The aim is to find the strain along [001] under uniaxial stress at which the volume per atom of AlGa5As3P3 (Pmm2) reaches 21.541 Å³, within 0.020 Å³. This is determined by calculations with PBEsol in VASP 6.6.1. The set of admissible settings is restricted to -2, -1, 0, +1 and +2 %.

An initial calculation at 0 % yields 21.384 Å³. With the value too low, the relation that stretching a crystal usually gives it more volume determines the side on which to continue. The run at +1 % returns 21.466 Å³.

A straight line through the last two runs reaches the target at about +1.9 %. The nearest available setting is +2 %, which gives 21.550 Å³. This value agrees with the target of 21.541 Å³ within the tolerance, so no further run is required.